The aim is a crystal among 9 crystals of space group Pm-3m whose Debye temperature is 517.72 K, within 10.00 K. The Debye temperature is obtained with PET-OMat-S in UPET for one candidate after another. For each candidate, the mean atomic mass is known in advance:

```
candidate	mean atomic mass (u)
Al8Pt3Ru5	81.7
NbSi3N4	29.1
Al8Fe4CoNi3	42.1
CdCu3O4	45.9
Sc3InC	52.3
Ni3AgC	59.2
GaFe3C	49.9
Na4Li8HgPb3	60.6
Li8SeS3	19.2
```

Earlier data on crystals of space group Pm-3m show that the Debye temperature is mostly lower where the mean atomic mass is higher. This holds for crystals of space group Pm-3m and directs the search.

The first candidate is GaFe3C, with a Debye temperature of 580.87 K.

The result exceeds the target. Na4Li8HgPb3, whose mean atomic mass is higher at 60.6 u, follows and gives 203.17 K.

Linear estimation places the target at a mean atomic mass near 51.7 u. Among the candidates left, Sc3InC lies nearest, at 52.3 u, and its result is 514.54 K.

This crystal meets the target of 517.72 K, so the search stops here.